The task is to find, among 9 crystals that contain tin, a crystal with a mean nearest-neighbour distance of 2.21 Å. The tolerance is 0.04 Å. The calculations use PBE+D3 in SIESTA 5.4.2, one candidate at a time.

The table below lists the mean atomic mass of each candidate. These values are already known.

```
candidate       structure  mean atomic mass (u)
SnC           zinc blende                    65
SiGe2SnO8              P2                    35
Sn3N4              P6_3/m                    59
SiGe5Sn2             Aem2                    79
BaSnS2             P2_1/c                    80
Cs2CdSnBr5Cl         Amm2                    93
K2SnTe3              Cmce                    97
SnO2               rutile                    50
Cs2SnPbBr5Cl         Amm2                   103
```

Earlier results for crystals that contain tin help here. In them, mean atomic mass and mean nearest-neighbour distance mostly increase together. The choice of candidate follows from this.

The first crystal tried is Cs2SnPbBr5Cl. The result is 3.10 Å.

The result is too high. The search moves to a lower mean atomic mass. The next candidate is Sn3N4, at 59 u. It yields 2.06 Å.

A straight line through the last two results puts the target at a mean atomic mass of about 65 u. Among the remaining candidates, SnC comes nearest, at 65 u. It gives 2.21 Å.

The result lies within the tolerance. So this is the crystal sought.